The search covers 12 crystals of space group Cm that contain carbon. Target: a density of 13.02 g/cm³, within 0.40 g/cm³. Each candidate is calculated in turn, with MACE-MPA-0 in MACE.

The table below gives the known mean atomic mass of each candidate.

```
candidate,mean atomic mass (u)
ZrTa3WC5,87.80
Si2SnC2,39.78
Ge13C3,61.26
Na2LiC3N3O3,14.91
Hf2Ta3WC6,96.31
Hf2Ta3CrC6,85.32
Si5Ge2Sn2C,53.51
Si11GeSn2C2,40.19
Si3Ge2PbC2,57.59
Si5SnC6,27.60
Si3C2,21.66
Ge2B12C,19.13
```

Among crystals of space group Cm that contain carbon, a higher mean atomic mass mostly goes with a higher density. Earlier results show this. The choice of candidate follows it. Candidate one is Si2SnC2. Result: 4.56 g/cm³. That is too low. The next candidate has a higher mean atomic mass: Hf2Ta3WC6, at 96.31 u. It gives 13.98 g/cm³. A straight line through the last two results points to a mean atomic mass of roughly 90.55 u. Among those left, ZrTa3WC5 is nearest with 87.80 u. Its result is 12.84 g/cm³. This crystal meets the target of 13.02 g/cm³. The search stops.